**Identifying, among crystals of three elements, a crystal with the required minimum direct gap**

There are 11 crystals of three elements to choose from, and the aim is a minimum direct gap of 1.748 eV, within 0.100 eV. Each candidate's minimum direct gap is computed separately at the PBEsol level in the unnamed plane-wave code. The following table lists the known mean atomic mass of all candidates.

| candidate | structure | mean atomic mass (u) |
|---|---|---|
| Sn2Sb2O7 | Fd-3m | 53.90 |
| TiSiO4 | Pmc2_1 | 23.32 |
| Na2Ag3Cl5 | C2/m | 54.68 |
| ZnSnP2 | I-42d | 61.51 |
| AlIn3P4 | P3m1 | 61.92 |
| Na2WO4 | spinel | 41.97 |
| CsSnCl3 | cubic perovskite | 71.59 |
| SnSiO4 | P-6m2 | 35.13 |
| Al2BN3 | P3m1 | 17.80 |
| Mg5Se2S3 | Cm | 37.56 |
| GaInO3 | R3 | 46.51 |

In earlier results for crystals of three elements, the mean atomic masses and minimum direct gaps have mostly moved in opposite directions, a higher mean atomic mass usually meaning a smaller minimum direct gap. The selection follows this pattern.

For Mg5Se2S3, the first crystal calculated, the minimum direct gap is 2.748 eV. As the result exceeds the target, the next candidate should have a higher mean atomic mass. GaInO3, with 46.51 u, yields 1.747 eV. The result agrees with the target of 1.748 eV to within the tolerance, so this crystal is the one required.